Using SevenNet-l3i5 in SevenNet 0.13.0, we seek the biaxial strain in the (001) plane for which the strain normal to the plane of ZnAlGaO4 (Imma) comes to -3.0 %, allowing a tolerance of 0.3 %. Because the runs could be performed only at -2.4, -1.2, +1.2 and +2.4 %, the search for the wanted value is restricted to these settings.

The search opens with a run at +1.2 %, which gives -1.4 %.

The value so far was too high. Because a crystal that is stretched in a plane usually gets thinner across it, the next run used +2.4 %, which gave -2.8 %. That is close enough to the target of -3.0 %, and the search is complete after two runs.